Share of Si replaced by Ge and the mean nearest-neighbour distance of PtSi2 (fluorite)

At which share of Si replaced by Ge does the mean nearest-neighbour distance of PtSi2 (fluorite) reach 2.5444 Å, within 0.0050 Å? Calculations with r2SCAN in the unnamed plane-wave code answer this. The available settings are 0, 37.5, 62.5, 75 and 100 %. No others can be used.

A first run at 37.5 % gives 2.5127 Å. This value is too low. With only one run, the direction is open. A second run at 0 % gives 2.4958 Å. The last step went the wrong way. Going to 62.5 % instead gives 2.5471 Å. The result lies within the tolerance. No further runs are needed. An interpolation between the runs gives about 60.5 % for exactly 2.5444 Å.